Our task is to find, among 12 crystals of four elements, a crystal whose formation energy is -2.99 eV/atom, within 0.10 eV/atom. We use LDA in VASP and calculate one candidate after another. Each candidate's mean nearest-neighbour distance is known from earlier calculations, as shown in this table:

| candidate | structure | mean nearest-neighbour distance (Å) |
|---|---|---|
| HfV2WS8 | P2/m | 2.33 |
| BaCa2Sn3O9 | P4/mmm | 2.17 |
| Ba2CuBrO2 | R-3m | 2.30 |
| Mg3Zn4CdS8 | Pm | 2.34 |
| EuTi2PbO6 | I-42m | 2.06 |
| TaGaCd2P4 | Pmm2 | 2.38 |
| Zn3Pb2Te4Se | Imm2 | 2.70 |
| SrHf2ZnO6 | P4/mmm | 2.18 |
| AlCuPbAs2 | Pmmm | 2.59 |
| TaNbW2Se8 | P-6m2 | 2.54 |
| ScCoTeSe | P3m1 | 2.52 |
| La2TiRuO6 | P4/mmm | 2.08 |

Here is a helpful pattern from earlier results: among crystals of four elements, the mean nearest-neighbour distance and the formation energy mostly rise together. So we let the mean nearest-neighbour distance guide our choice.

1. For ScCoTeSe, the first one we try, the formation energy is -0.84 eV/atom.
2. Too high. So we look for a smaller mean nearest-neighbour distance and choose BaCa2Sn3O9, at 2.17 Å. Its result is -2.54 eV/atom.
3. Following a straight line through the two latest results, we want a mean nearest-neighbour distance near 2.08 Å. La2TiRuO6, with 2.08 Å, is the closest one left. It gives -3.08 eV/atom.

That is the crystal we wanted. The search ends here.